**Search over biaxial strain in the (0001) plane for a wanted density of TiMoN2 (P-6m2)**

For TiMoN2 (P-6m2), the biaxial strain in the (0001) plane was sought at which the density equals 7.414 g/cm³, within 0.010 g/cm³. The answer was obtained from LDA calculations in CP2K 2026.2. The answer has to be looked for among -0.8, 0, +0.8 and +1.6 %, since runs are possible at these settings only.

At 0 %, the first run gave 7.511 g/cm³. It is known that stretching a crystal usually lowers its density. With the current value too high, the search was therefore moved to +1.6 %, where 7.321 g/cm³ was found. A linear estimate from the last two runs puts the target at about +0.82 %, so the nearest setting available, +0.8 %, was used next. It gave 7.415 g/cm³. The target of 7.414 g/cm³ is met within the tolerance, so no further runs were needed.